This example asks at which biaxial strain in the (001) plane the Drude plasma energy of Pt (fcc) equals 8.839 eV, to within 0.006 eV. We answer it by calculations in Elk 10.4.9 with LDA. The crystal structures were relaxed beforehand with PBEsol, a different method from the one used for these values. Calculations are available only at the following settings: -3, -1.5, 0, +1.5 and +3 %.

The first run, at 0 %, gives 8.892 eV. Too high, then. One result alone does not show the direction, so the next run is at +3 %. The result is 8.826 eV.

The results at 0 % and +3 % enclose the target. We therefore run at +1.5 %, in between, and get 8.840 eV. This lies close enough to the target, and we stop here. For exactly 8.839 eV, interpolation between the runs gives about +1.61 %.